# Which biaxial strain in the (0001) plane gives ZnSe (wurtzite) the wanted volume per atom

This search looks for the biaxial strain in the (0001) plane at which the volume per atom of ZnSe (wurtzite) comes to 22.8 Å³, within 0.1 Å³, using PET-MAD-S 1.6 in UPET 0.3.1. Our setup supports runs at -1, 0, +1 and +2 % only.

The search begins at -1 %, with a result of 22.5 Å³. The current result is too low, and stretching a crystal usually gives it more volume. The next run therefore uses 0 % and yields 22.8 Å³. This value falls within the tolerance, and the search concludes.